A search was undertaken among 12 crystals of space group R-3 for a formation energy of -2.37 eV/atom, within 0.09 eV/atom. Candidates are treated individually, with r2SCAN in GPAW 26.7.0.

Earlier calculations provide the volume per atom for every candidate, as set out in the following table.

```
candidate,volume per atom (Å³)
SrSnB2O6,11.907
SnPbB2O6,12.075
MgSnB2O6,9.570
TlMo6Se8,22.208
TlMo6Te8,26.133
Na3YCl6,26.373
Pd3PtAs8,18.210
MgMn4S6,17.686
MgGeO3,9.730
CaSnB2O6,11.006
ZnCdC2O6,10.343
BaSnB2O6,12.934
```

Within crystals of space group R-3, earlier results suggest that the formation energy is mostly higher where the volume per atom is larger. The candidates are chosen with this in mind. The search started from MgSnB2O6, for which the calculated formation energy is -2.52 eV/atom. As the value is too low, the search moved to a larger volume per atom, taking ZnCdC2O6 (10.343 Å³). The outcome was -1.55 eV/atom. Because the result is too high, a candidate with a smaller volume per atom followed, namely MgGeO3 with 9.730 Å³. The calculated value is -2.35 eV/atom. This crystal meets the requirement, and the search is accordingly closed.